Problem: at which biaxial strain in the (0001) plane does the strain normal to the plane of MgGeN2 (R3m) reach 0.641 %, within 0.060 %? We answer this with calculations using r2SCAN in VASP. Runs are possible only at the settings -1.6, -0.8, +0.8 and +1.6 %.

We begin at +0.8 %. The result is −0.302 %. Physics helps here: a crystal that is stretched in a plane usually gets thinner across it. The current value is too low. So we move to −0.8 %. Its result is 0.307 %. We draw a straight line through the last two results. It meets the target near −1.68 %. We run at −1.6 %, the closest setting, and get 0.619 %. That is close enough to 0.641 %. No further run is needed.